Which of 10 films with (010) faces has an electron affinity of 3.714 eV, within 0.100 eV? We calculate the electron affinity for one candidate at a time, using r2SCAN in GPAW 26.7.0.

Below is the band gap of each candidate. These numbers are from earlier calculations.

```
candidate,crystal structure,film,band gap (eV)
Al4GaSb4As(010),Cm,4.3 Å,1.77
AlB2N3(010),Cc,8.0 Å,2.99
PbF2(010),Pnma,7.7 Å,4.94
ZnCdSeS(010),Pmc2_1,21.1 Å,1.73
Al2GaInSb4(010),Cm,11.0 Å,0.85
HfTiS4(010),Pc,12.4 Å,1.19
ZnCd2Te2Se(010),Imm2,4.4 Å,1.88
CsBaI3(010),Pnma,10.5 Å,4.17
SiGe3(010),Imm2,"13.1 Å, H-capped",0.71
In3AsPN(010),Cm,6.1 Å,0.96
```

Among films with (010) faces, a larger band gap mostly goes with a smaller electron affinity. This is known from earlier results. It guided my choice.

The first candidate is ZnCd2Te2Se(010). Its electron affinity comes out as 3.579 eV.

The result is below the target. The next candidate should have a smaller band gap. We choose ZnCdSeS(010), at 1.73 eV. It gives 4.130 eV.

The value is too high, so the next crystal needs a larger band gap. We try Al4GaSb4As(010) (1.77 eV) and get 3.663 eV.

It meets the target within the tolerance. The search needed three runs to find this crystal.